The task is to find, among 16 crystals that contain tin, one with a mean nearest-neighbour distance of 2.665 Å within 0.030 Å. The mean nearest-neighbour distance is calculated with PET-OMat-S in UPET, candidate by candidate.

The mean atomic mass of each candidate is already known:

```
candidate	structure	mean atomic mass (u)
CdSnPbSe3	Cm	113
MgZnSn4O10	Amm2	45
Sn2PbTe3	P-3m1	138
NiCu2Sn	Heusler	76
GeSn5N8	R-3m	56
Si3Ge2Sn	Cm	58
ScAuSn	half-Heusler	120
Y2ZnSnS6	P-6m2	55
SiGeSn2	Imm2	85
MgSnSeS	Pmm2	64
Si3Sn2C3	R3m	45
GeSnO4	I-4m2	43
Mg8SiGe2Sn	I4/mmm	41
Sc2Au2GeSn	P-4m2	113
FeRu2Sn3	Imma	102
Ti2Si3Sn2C3	R3m	45
```

In earlier results for crystals that contain tin, the mean nearest-neighbour distance is mostly larger where the mean atomic mass is higher. This is used to pick candidates.

The first candidate is CdSnPbSe3, with a mean nearest-neighbour distance of 2.908 Å. Too high. We move to a lower mean atomic mass and take SiGeSn2 (85 u), which gives 2.544 Å. A linear estimate from the last two results places the target near a mean atomic mass of 94 u. The closest remaining candidate is FeRu2Sn3, at 102 u, which gives 2.676 Å. This crystal is therefore the one looked for. Search complete after three runs.